Using LAMMPS 22 Jul 2025 with EAM, we search for the biaxial strain in the (001) plane at which Au6PdPt (P4/mmm) has a density of 18.58 g/cm³, to within 0.02 g/cm³. Runs can be done at -2.4, -1.2, 0, +1.2 and +2.4 %, but not at any setting in between or beyond.

At 0 %, the first result is 18.76 g/cm³. The current result is too high. Given that stretching a crystal usually lowers its density, the setting +2.4 % is the sensible next step, and it yields 18.59 g/cm³. This lies within the tolerance, and we stop here after two runs.